### Selecting a crystal with a target formation energy from crystals of four elements

Among 13 crystals of four elements, the aim was to find one with a formation energy of -2.96 eV/atom within 0.10 eV/atom. The formation energy was calculated for one candidate at a time with SevenNet-l3i5 in SevenNet.

For each candidate, the mean nearest-neighbour distance was already available from earlier calculations and is listed here.

| candidate | mean nearest-neighbour distance (Å) |
|---|---|
| La2TiSnO6 (R-3) | 2.11 |
| HfTiCd2O6 (R3) | 2.04 |
| La2CuSnO6 (R-3) | 2.14 |
| Mg4ZrHfO8 (C2/m) | 2.05 |
| Ba2LaNbSe6 (C2/m) | 2.77 |
| CoPtSiGe (Pm) | 2.34 |
| Nb2WCN2 (Amm2) | 2.21 |
| Ca2HfRuO6 (C2/m) | 2.09 |
| Sr2CuAuO4 (C2/m) | 2.11 |
| Al3In2As3P2 (R3m) | 2.48 |
| Al2GaSb2As (P3m1) | 2.60 |
| Al4NiCu2Ir (Pmm2) | 2.52 |
| CaZr2PbO6 (Pmm2) | 2.13 |

Earlier results for crystals of four elements showed that those with a larger mean nearest-neighbour distance mostly had a higher formation energy. This guided the choice of candidates.

The first candidate was Sr2CuAuO4, for which the formation energy came out as -1.58 eV/atom. The next candidate, Mg4ZrHfO8, was chosen for its smaller mean nearest-neighbour distance of 2.05 Å, because the previous value was too high. It gave -2.97 eV/atom. This matched the target of -2.96 eV/atom within the tolerance, so this crystal was the one being looked for.